The target is a minimum direct gap of 2.24 eV, within 0.10 eV. The candidates are 8 crystals of space group F-43m. They are calculated one after the other with HSE03 in VASP 6.6.1. The crystal structures were relaxed beforehand with PBEsol.

The table lists the mean atomic mass of each candidate, which is already known:

```
candidate,mean atomic mass (u)
SnSiO4,35.1
CsRbPtI6,130.5
LiHfTiBiO6,53.8
MgTiGaIr,83.5
BeWO4,42.8
SrTiGaIr,99.4
TiZnGaIr,93.8
KHfTiBiO6,57.0
```

The choice is guided by earlier results. For crystals of space group F-43m, a higher mean atomic mass mostly means a smaller minimum direct gap. BeWO4 is calculated first and gives 6.07 eV. Since the result is too high, the next choice is TiZnGaIr, with a higher mean atomic mass of 93.8 u. The calculation gives 1.00 eV. A straight line through the two latest results hits the target at a mean atomic mass of roughly 81.3 u. The best match left is MgTiGaIr with 83.5 u. Its value is 1.59 eV. Below target. We move to a lower mean atomic mass and calculate KHfTiBiO6, at 57.0 u. This gives 2.31 eV. This crystal meets the target. No further candidates are needed.